## Screening crystals of space group Im-3m for a target mean nearest-neighbour distance

Among 11 crystals of space group Im-3m, the aim is a mean nearest-neighbour distance of 2.78 Å (tolerance 0.01 Å). Candidates are calculated one by one using PBEsol in VASP.

The table lists each candidate with its known mean atomic mass.

```
candidate    mean atomic mass (u)
Cs4IBr3                    112.28
Li3ScPd4                    61.43
Ta3NbFe12                   81.62
Ba4Zr3TiO12                 53.14
Ta4Al3Ru                   113.23
Ga4Cu                       68.49
NiAu4                      169.31
Fe7Co                       56.23
AlRu4Si3                    64.44
Al5Co3                      38.96
Mg4Au3Rh                    98.88
```

For crystals of space group Im-3m, a larger mean nearest-neighbour distance has mostly been found together with a higher mean atomic mass, and the selection relies on this. The search begins with Ta3NbFe12. Its calculated mean nearest-neighbour distance is 2.56 Å. Too low: the next candidate needs a higher mean atomic mass. Mg4Au3Rh, at 98.88 u, yields 2.78 Å. After two runs, this crystal is identified as the one sought.